## La4InSi4Sn (P4/m): choice of pressure for a target change in volume per atom

This entry looks for the pressure at which La4InSi4Sn (P4/m) has a change in volume per atom of -8.467 %, within 0.300 %. The runs use PBE in the unnamed plane-wave code. Only 1.5, 3, 4.5 and 6 GPa can be used as settings.

At 3 GPa, the first result is -4.581 %. The result is too high. With only one point, the direction is unknown. A second run at 4.5 GPa gives -6.541 %. A straight line through the last two runs reaches the target at about 6.0 GPa. The nearest available setting is 6 GPa. It gives -8.279 %. The search ends here, after three runs. The result is within the tolerance.